The question is this. At which biaxial strain in the (0001) plane does the density of LiNbO2 (P6_3/mmc) reach 5.30 g/cm³, within 0.01 g/cm³? We answer it with calculations using MACE-MPA-0 in MACE 0.3.16. The available settings are limited to -0.5, 0, +0.5 and +1 %. Other settings cannot be computed.

The search begins at −0.5 %, and this run gives 5.44 g/cm³. Here the result is too high. Since stretching a crystal usually lowers its density, we can tell where to look rather than guess. The next run uses 0 %, and it yields 5.39 g/cm³. Following the straight line through the last two runs leads to about +0.90 %. So the next run is at +1 %, which yields 5.30 g/cm³. This is within the tolerance of the target, so the search ends after three runs.

Here are all the runs from this text, set out in order. The first row is the first run made.

<table>
<tr><th>strain (%)</th><th>density (g/cm³)</th></tr>
<tr><td>−0.5</td><td>5.44</td></tr>
<tr><td>0</td><td>5.39</td></tr>
<tr><td>1</td><td>5.30</td></tr>
</table>